## Finding the biaxial strain in the (001) plane at which K2TaNbO6 (Pm) reaches the wanted mean nearest-neighbour distance

You want to know what biaxial strain in the (001) plane brings the mean nearest-neighbour distance of K2TaNbO6 (Pm) to 2.074 Å, give or take 0.001 Å. I find out with PET-MAD-S 1.6 in UPET. The available runs cover -2.25, -1.5, -0.75 and 0 %, with nothing in between.

Starting at 0 %, I get a value of 2.083 Å.

So far the value comes out too high. I choose −0.75 % next because stretching a crystal usually moves its atoms apart, and it gives 2.078 Å.

The linear estimate from the last two runs puts the target at about −1.35 %. At −1.5 %, the closest setting I can use, the value is 2.074 Å.

It falls within the tolerance, which ends the search after three runs.